## Searching among crystals of space group Pmma for a prescribed mean nearest-neighbour distance

Among 10 crystals of space group Pmma, the aim is a mean nearest-neighbour distance of 1.73 Å (tolerance 0.03 Å). Candidates are calculated one by one using LDA in VASP 6.6.1. The following table gives the known mean atomic mass of every candidate.

```
candidate,mean atomic mass (u)
Si2GeSn,61.9
AlCu,45.3
HfTa3Si4,104.2
ZrTaNb2W2,137.6
ZrAlPb2,133.2
SiC,20.0
BaSrTi2O6,41.7
PtSi,111.6
TaNbSi4,64.4
ZrPtGe2,107.9
```

The choice of the next candidate follows a trend seen in earlier results for crystals of space group Pmma: a higher mean atomic mass mostly accompanies a larger mean nearest-neighbour distance.

1. Starting with ZrAlPb2, we obtain a mean nearest-neighbour distance of 2.98 Å.
2. The result exceeds the target. We turn to SiC, whose mean atomic mass is lower at 20.0 u, and obtain 1.75 Å.

With the target of 1.73 Å met, this crystal is the one sought, found after two runs.